**Selection from films that contain indium on the basis of electron affinity**

For a set of 12 films that contain indium, a candidate with an electron affinity of 4.694 eV, within 0.060 eV, was sought. The calculations were performed with VASP 6.6.1 and HSE06, one candidate at a time. The structures used here were obtained from a preceding relaxation with PBEsol. Values of the band gap are available from earlier calculations for all candidates and are collected in the following table.

```
candidate         crystal structure                     film  band gap (eV)
In3As2P(100)                   Imm2                    4.3 Å           2.27
ScInPN(11-20)                   R3m                    7.5 Å           2.02
AlGaInP3(11-20)                P3m1                    5.9 Å           1.19
InN(110)                zinc blende                   10.6 Å           1.11
Ga4InAs5(100)                   I-4                   18.2 Å           1.43
InTlTe2(101)                 I4/mcm                    5.4 Å           1.51
AlIn2As3(100)                  Imm2                    8.4 Å           1.85
Al3In2P5(11-20)                 R3m                    4.0 Å           2.76
Ga3In3SbAs5(100)                  –  12 Å, Sb at the surface           1.66
In3SbAsP(010)                    Cm                    8.7 Å           1.68
In3SbAs2(11-20)                P3m1                    8.8 Å           1.40
AlInO3(10-10)              P6_3/mmc                   11.3 Å           2.82
```

Among films that contain indium, a larger band gap has been found in earlier results to go mostly with a smaller electron affinity, and the selection was guided accordingly.

The calculation for InTlTe2(101), chosen as the first candidate, yielded 3.751 eV.

As the value was too low, AlGaInP3(11-20) was taken next because of its smaller band gap of 1.19 eV. A value of 4.697 eV was obtained.

Agreement within the tolerance was thereby obtained, and the search among the crystals was ended after two runs.